The aim is to find, among 12 crystals that contain selenium, a crystal whose band gap is 2.0 eV within 0.1 eV. We use HSE06 in VASP and calculate one candidate at a time. The structures used here come from an earlier relaxation with r2SCAN.

The mean atomic mass is already known for every candidate and is listed below.

| candidate | structure | mean atomic mass (u) |
|---|---|---|
| CuRh2Se4 | spinel | 84 |
| Ba2ZnWSe6 | Fm-3m | 100 |
| AlGa3Cd2Se8 | C2 | 78 |
| BeSe | zinc blende | 44 |
| ZrZnCu2Se4 | I-4 | 75 |
| MgZn3SeS3 | P3m1 | 49 |
| Ga2TeSe2 | I4_1md | 85 |
| PdPtSe4 | Pca2_1 | 103 |
| Cu2ZnSnSe4 | I-4 | 78 |
| W2MoSe9 | Cmmm | 98 |
| Mg4Hg2TeSe5 | P3m1 | 85 |
| Cd3TeSe2 | Cmc2_1 | 104 |

For crystals that contain selenium, earlier results suggest that as the mean atomic mass rises, the band gap tends to fall. That helps in choosing which candidate to try.

For Cu2ZnSnSe4, the first candidate, the band gap is 0.8 eV. Since the value is too low, we move to MgZn3SeS3, which has a lower mean atomic mass (49 u). The result is 2.8 eV. This is too high, so we go to a crystal with a higher mean atomic mass: ZrZnCu2Se4, whose mean atomic mass is 75 u. It gives 1.8 eV. We did not find the crystal we were looking for. The results and the guiding rule narrow the mean atomic mass down to the range from 49 u to 75 u, yet no untried candidate on our list sits inside it. Of everything computed, ZrZnCu2Se4's value of 1.8 eV came closest.